### Tuning the lattice parameter c of TaVO5 (P2/m) through the pressure

My goal was a lattice parameter c of 12.50 Å for TaVO5 (P2/m), within 0.01 Å, by adjusting the pressure. I did the calculations in VASP at the r2SCAN level. Of all the settings, only 0, 2.5, 5 and 10 GPa are open to me for runs.

The first calculation was at 5 GPa. It came out at 12.53 Å. The value so far was too high. Since pressure usually shortens the lattice parameters, I knew which side to go to, and the next run at 10 GPa gave 12.50 Å. Close enough to the target, so I stopped here.